At which pressure does Sb (R-3m) reach a mean nearest-neighbour distance of 2.9103 Å, within 0.0006 Å? We answer that by running PBEsol calculations in GPAW. Keep in mind that the choices are 0, 0.5, 1 and 2 GPa. We can't do a run at any other setting.

Our first run is at 0 GPa, and it comes out at 2.9218 Å. We know that pressure usually brings the atoms closer together. With the current value too high, the sensible next step is 0.5 GPa, and that gives 2.9188 Å. The linear estimate from the last two runs puts the target at about 1.92 GPa. At 2 GPa, the nearest option, we get 2.9104 Å. So we're within the tolerance, and that ends the search.